Using PET-MAD-S 1.6 in UPET 0.3.1, we look for the share of B replaced by Al at which BN (zinc blende) has a density of 3.40 g/cm³, give or take 0.01 g/cm³. In this workflow the setting can take the values 0, 25, 50, 75 and 100 % and nothing in between.

A first run at 25 % yields 3.44 g/cm³.

Since the result is too high and a single point says nothing about the direction, we add a run at 50 %, which gives 3.40 g/cm³.

The result is within the tolerance, which ends the search.